The task is to find which of 11 crystals of space group Pmm2 that contain platinum has a net spin moment per atom of 1.7 μB, within 0.1 μB. We calculate the net spin moment per atom for one candidate at a time with PBEsol in FLEUR.

The table below lists the density of states near the Fermi level of each candidate, taken from earlier calculations.

| candidate | DOS within 0.2 eV of the Fermi level (states/eV per atom) |
|---|---|
| CoNiPtRu | 1.2 |
| AlCoNiPt | 1.0 |
| MnFe2Ni2Pt3 | 0.9 |
| Fe2Ni3Pd2Pt | 0.8 |
| MnCo2Ni4Pt | 1.5 |
| Ni2PdPt | 1.7 |
| FeCoNiPt | 1.0 |
| Fe4Ni2PdPt | 0.8 |
| Fe2Ni2PdPt3 | 0.9 |
| MnFeCo2Pt4 | 0.9 |
| CoNi6Pt | 1.5 |

Among crystals of space group Pmm2 that contain platinum, a higher density of states near the Fermi level mostly goes with a smaller net spin moment per atom, according to earlier results. That helps us decide which candidate to try.

First we calculate MnCo2Ni4Pt and get 1.0 μB. Too low. We pick FeCoNiPt, whose density of states near the Fermi level is lower at 1.0 states/eV per atom, and obtain 1.4 μB. We are below the target. The next crystal, Fe4Ni2PdPt, has a lower density of states near the Fermi level (0.8 states/eV per atom) and gives 1.6 μB. That matches the target within the tolerance, and the search ends with this crystal.